The goal is a net spin moment per atom of 0.995 μB, within 0.070 μB. There are 13 films that contain selenium to choose from, and each is calculated with PBEsol in VASP 6.6.1 only when needed. From earlier calculations, the mean nearest-neighbour distance is already known for each candidate:

```
candidate          crystal structure                     film  mean nearest-neighbour distance (Å)
CrCdSe2(11-20)                   R3m                    6.2 Å                               2.4754
ScMn2Se3(001)                      –   8 Å, Mn at the surface                               2.6098
FeCo2Se4(001)                   C2/m                    5.3 Å                               2.2341
Cr3Te2Se(11-20)                P-6m2                    3.8 Å                               2.5896
CrSe(11-20)                NiAs type                    7.4 Å                               2.4872
MnFe2Se3(001)                      –   8 Å, Fe at the surface                               2.5046
KTiSe2(11-20)                    R3m                    3.7 Å                               2.7020
Pr2SeO2(11-20)                 P-3m1                    3.9 Å                               2.3126
Ti7Se2S5(11-20)                    –  11 Å, Se at the surface                               2.4411
VCrSe2(10-10)                  P-3m1                    6.3 Å                               2.4523
Ti3Nb3Se2O10(100)                  –  10 Å, Se at the surface                               2.0240
CrAgTeSe(11-20)                  R3m                    8.6 Å                               2.4654
Eu2TeSe(110)                  P4/mmm                    6.2 Å                               3.0026
```

The choice is guided by earlier results for films that contain selenium, where a larger net spin moment per atom is mostly found together with a larger mean nearest-neighbour distance.

1. First, MnFe2Se3(001) is calculated, giving 1.844 μB.
2. Since the result is too high, we pick a crystal with a smaller mean nearest-neighbour distance, namely Pr2SeO2(11-20) (2.3126 Å), and get 0.800 μB.
3. Drawing a straight line through the last two results gives a mean nearest-neighbour distance of about 2.3485 Å. The closest remaining candidate is Ti7Se2S5(11-20), at 2.4411 Å, which gives 0.224 μB.
4. For Ti7Se2S5(11-20), the value moved the wrong way. The mean nearest-neighbour distance alone does not decide the outcome, so we keep going. With the value below the target, CrSe(11-20) is chosen for its larger mean nearest-neighbour distance of 2.4872 Å. It yields 1.697 μB.
5. Too high. A smaller mean nearest-neighbour distance is needed, so VCrSe2(10-10) (2.4523 Å) is next, giving 0.935 μB.

Since the result lies within the tolerance, the search is over and this crystal is the one sought.